The question here is at which biaxial strain in the (100) plane the density of HfSnO4 (Pmma) reaches 5.234 g/cm³, within 0.020 g/cm³. I answered it with r2SCAN calculations in VASP 6.6.1. I could run the calculations only at the following settings: -4.5, -3, -1.5 and 0 %.

A first run at 0 % resulted in 4.936 g/cm³. It is known that stretching a crystal usually lowers its density. Because the current value was too low, this pointed to -3 % as the next setting, and the run there gave 5.136 g/cm³. According to a linear estimate, the target lies at about -4.5 %. The run at -4.5 %, as close to this as the settings allow, gave 5.244 g/cm³. This falls within the tolerance, and the search was complete.